Search among crystals that contain selenium for a target maximum zone-centre phonon frequency without LO shift

Which of 12 crystals that contain selenium reaches a maximum zone-centre phonon frequency without LO shift of 175.7 cm⁻¹? A deviation of up to 6.0 cm⁻¹ is accepted. The candidates are calculated one after the other, using r2SCAN in the unnamed code. Earlier calculations give the mean nearest-neighbour distance for every candidate. The table lists them.

| candidate | structure | mean nearest-neighbour distance (Å) |
|---|---|---|
| Ga3CuP2Se2 | P-4m2 | 2.37 |
| AlCuSe2 | P6_3/mmc | 2.33 |
| HgSe | wurtzite | 2.68 |
| BeCdTeSe | P3m1 | 2.47 |
| Zn2SeS | R3m | 2.36 |
| AlInCu2SeS3 | P1 | 2.32 |
| Zn2Cd2TeSe2S | P3m1 | 2.51 |
| Cd3Hg2Se2S3 | R3m | 2.57 |
| TaPbSe2 | P-6m2 | 2.71 |
| Cu2AgPSe4 | I-42m | 2.35 |
| Ca2MgSe3 | Cc | 2.67 |
| Cd6SeS5 | P3m1 | 2.56 |

Guide for the search: earlier results for crystals that contain selenium. In these, the maximum zone-centre phonon frequency without LO shift is mostly lower where the mean nearest-neighbour distance is larger.

Run 1: Cd6SeS5. Result: 294.0 cm⁻¹. Too high. The next pick is HgSe, whose mean nearest-neighbour distance is larger, at 2.68 Å. It gives 174.3 cm⁻¹. This crystal matches the target of 175.7 cm⁻¹. The search is complete after two runs.